Finding the biaxial strain in the (001) plane at which HfO2 (P4_2/nmc) reaches a target minimum direct gap

For HfO2 (P4_2/nmc), the question was which biaxial strain in the (001) plane would bring the minimum direct gap to 4.460 eV, within 0.020 eV. Runs with LDA in GPAW were made to settle it. Before these calculations, the crystal structures had been relaxed with PBEsol. Only 0, +0.5, +1 and +1.5 % were open to calculation, so the answer had to be chosen from among these values.

The first run, at 0 %, gave 4.526 eV. With the first run at the end of the available range and its result too high, every remaining candidate lay on one side. We took +1 % next and obtained 4.330 eV. From the last two runs, a linear estimate put the target at about +0.34 %. The nearest setting we could use was +0.5 %. It gave 4.449 eV. The value was within the tolerance of the target, which ended the search.

Each of the runs above appears in the table below, listed in the order of calculation.

```
strain (%)  minimum direct gap (eV)
0                             4.526
1                             4.330
0.5                           4.449
```